This section identifies which of 14 crystals of three elements has a minimum direct gap of 3.15 eV, within 0.10 eV. We calculated candidates one by one with optB88-vdW in CP2K 2026.2. We list below the mean nearest-neighbour distance of each candidate. The values come from earlier calculations.

| candidate | structure | mean nearest-neighbour distance (Å) |
|---|---|---|
| BaTiSe3 | P3m1 | 2.740 |
| CsHgF3 | cubic perovskite | 2.515 |
| LiInSi | half-Heusler | 2.729 |
| LiAlO2 | I-42d | 1.830 |
| CaCd2As2 | P-3m1 | 2.821 |
| K2PdS2 | Immm | 2.737 |
| CdGe2I6 | P-3m1 | 3.071 |
| LiInSe2 | P-4m2 | 2.558 |
| Y2Ge2Te5 | P-3m1 | 3.026 |
| LiGaS2 | I-42d | 2.342 |
| CsLaS2 | R-3m | 3.079 |
| ScAlN2 | P3m1 | 1.945 |
| HfTiCl8 | P2 | 2.315 |
| Mg4ZrN4 | P-43m | 2.133 |

The choice of candidates followed a trend from earlier results for crystals of three elements. In these, the minimum direct gap mostly falls as the mean nearest-neighbour distance rises.

For BaTiSe3, the first candidate, the minimum direct gap is 0.61 eV. To raise the result, we chose ScAlN2, whose mean nearest-neighbour distance is smaller (1.945 Å). This gives 3.15 eV. The target is met by ScAlN2, at 3.15 eV.